## Identification of a crystal with a prescribed ionisation energy among films with (110) faces

Which of 12 films with (110) faces has an ionisation energy of 6.195 eV, within 0.060 eV, is examined here with HSE06 in VASP, the ionisation energy being calculated for one candidate at a time. The geometries used here had been obtained beforehand by relaxation with PBEsol.

Earlier calculations provide the band gap for each candidate, as summarized below.

| candidate | crystal structure | film | band gap (eV) |
|---|---|---|---|
| GaCuSe2(110) | I-42d | 3.9 Å | 2.85 |
| Al5Ga2N7(110) | – | 11 Å, Ga at the surface | 3.70 |
| HgTe(110) | zinc blende | 9.2 Å | 1.25 |
| InAs(110) | – | 11 Å, As at the surface | 1.31 |
| AgCl(110) | rock salt | 9.6 Å | 2.42 |
| PbCl2(110) | fluorite | 4.9 Å | 4.63 |
| KHS(110) | P2_1/m | 9.5 Å | 4.24 |
| AlP(110) | zinc blende | 11.6 Å | 1.93 |
| In3SbAs2(110) | – | 13 Å, Sb at the surface | 0.97 |
| GaCuTe2(110) | I-42d | 6.4 Å | 0.89 |
| AlSb(110) | zinc blende | 19.6 Å | 1.24 |
| InAlN2(110) | I-42d | 8.3 Å | 2.05 |

For films with (110) faces, it is known from earlier results that the ionisation energy is mostly higher where the band gap is larger. This relation served as a guide in the search.

The first crystal examined is In3SbAs2(110), and its ionisation energy is 4.855 eV. This result is too low, so a crystal with a larger band gap is taken next: Al5Ga2N7(110), with a band gap of 3.70 eV. It gives 6.806 eV. A linear estimate from the two most recent results suggests a band gap of roughly 2.85 eV. The closest candidate left is GaCuSe2(110), at 2.85 eV, which yields 6.205 eV. This crystal meets the target within the tolerance and is thus the one being looked for.